Which of 15 crystals that contain zinc has a band gap of 3.583 eV, within 0.200 eV? We calculate the band gap one candidate at a time with AM05 in Quantum ESPRESSO. The geometries were taken from an earlier relaxation with PBEsol.

For each candidate, the mean atomic mass is known in advance:

| candidate | mean atomic mass (u) |
|---|---|
| MgZn2S3 (I-4m2) | 41.87 |
| CaZnC2O6 (R-3) | 22.55 |
| MgZnCd2TeS3 (Pm) | 67.29 |
| ZnCO3 (R-3c) | 25.08 |
| Zn4TeS3 (P3m1) | 60.66 |
| La2Zn3Ni4Ge3 (P6/mmm) | 77.22 |
| Zn11Co2 (I-43m) | 64.39 |
| ZnCu (CsCl type) | 64.46 |
| ZnCdTe2 (P3m1) | 108.25 |
| Mg3ZnS4 (R-3m) | 33.32 |
| ZnCdSeS (P3m1) | 72.21 |
| Ta2ZnO6 (C2/m) | 58.14 |
| MgZnCdSe3 (P3m1) | 73.17 |
| MgZnTe2 (R3m) | 86.22 |
| Zn2SiO4 (Pbam) | 31.83 |

The choice is guided by earlier results for crystals that contain zinc, where a higher mean atomic mass mostly went along with a smaller band gap. For ZnCdSeS, the first crystal calculated, the band gap is 1.115 eV. That's too low, so next is a crystal with a lower mean atomic mass: Zn2SiO4, at 31.83 u. It gives 2.307 eV. Because the result is too low, CaZnC2O6 is calculated next. Its mean atomic mass of 22.55 u is lower, and it yields 4.022 eV. Drawing a straight line through the two latest results gives a mean atomic mass of about 24.93 u. We take ZnCO3, at 25.08 u the closest of those left, and get 3.669 eV. That matches the target within the tolerance. This crystal is the one we were looking for.